The aim here is to find the strain along [110] under uniaxial stress at which the density of WSi2 (I4/mmm) comes to 9.77 g/cm³, within 0.01 g/cm³. Each step is a MACE-MPA-0 calculation run in MACE 0.3.16. Calculations are available only at -2, -1, 0, +1 and +2 %, so the answer has to be one of these settings.

At 0 %, the starting point, the result is 9.83 g/cm³.

+2 % is the next choice: the value is too high, and stretching a crystal usually lowers its density. It yields 9.70 g/cm³.

Drawing a straight line through the last two results, we expect the target near +0.9 %. We therefore run at +1 %, the closest available setting, and obtain 9.77 g/cm³.

This is within the tolerance, so the search ends here.